Choice of a crystal with a prescribed minimum direct gap from crystals that contain aluminium

To find which of 10 crystals that contain aluminium has a minimum direct gap of 0.7 eV within 0.1 eV, I calculated the candidates one by one using GPAW 26.7.0 at the PBEsol level.

The mean nearest-neighbour distance of each candidate is known from earlier calculations and is listed in the following table.

```
candidate,structure,mean nearest-neighbour distance (Å)
AlGaCu2Te4,I-4,2.569
ScAlCdTe2S2,C2,2.431
Sc2AlN3,R3,2.018
Al4GaAs5,Cm,2.461
Rb2NaAlF6,Fm-3m,2.106
TaAl2SbO8,Cm,1.867
AlIn2AsP2,I-4m2,2.482
AlBN2,R3m,1.642
HfAl2SnO6,R3,1.967
Al4As3P,P3m1,2.425
```

In earlier results for crystals that contain aluminium, those with a larger mean nearest-neighbour distance mostly had a smaller minimum direct gap. I relied on this when choosing the next candidate.

I began with Sc2AlN3, which gave 2.1 eV. To bring the value down, I chose Rb2NaAlF6, whose mean nearest-neighbour distance is larger at 2.106 Å. Its result was 7.0 eV. Against expectation, Rb2NaAlF6 moved the value away from the target, and the mean nearest-neighbour distance is therefore not the whole story. As the result was above the target, the next candidate needed a larger mean nearest-neighbour distance. AlGaCu2Te4, with 2.569 Å, gave 0.7 eV. Its value matches the target of 0.7 eV within the tolerance, so this is the crystal I was looking for.